Using MACE-MPA-0 in MACE, the volume per atom was calculated for one candidate at a time, to find which of 14 crystals of space group R-3 reaches 9.55 Å³, within 0.30 Å³. The mean atomic mass of every candidate is already known and is listed below.

| candidate | mean atomic mass (u) |
|---|---|
| La2HfPbO6 | 75.95 |
| Na2ReMoO6 | 42.41 |
| TaAg2SbO6 | 61.44 |
| ScAlGa2O6 | 30.74 |
| ScInB2O6 | 27.74 |
| LiTaF6 | 37.73 |
| Li2MgC2O6 | 14.38 |
| Na6CuAgO4 | 31.11 |
| W6Mo | 171.28 |
| Y3AlO6 | 38.97 |
| CrMo2N3 | 47.65 |
| Li2MgSi2O6 | 17.30 |
| Li2NbOsN6 | 38.11 |
| Li16Ta2N8O | 22.26 |

For crystals of space group R-3, previous calculations suggest a simple rule: where the mean atomic mass is higher, the volume per atom is mostly larger. The next candidate is picked accordingly.

Starting with Na6CuAgO4, the calculated volume per atom is 15.81 Å³. Since the value is too high, the next candidate should have a lower mean atomic mass. That is Li2MgC2O6, at 14.38 u, and it yields 9.58 Å³. That matches the target of 9.55 Å³, and the search ends with this crystal.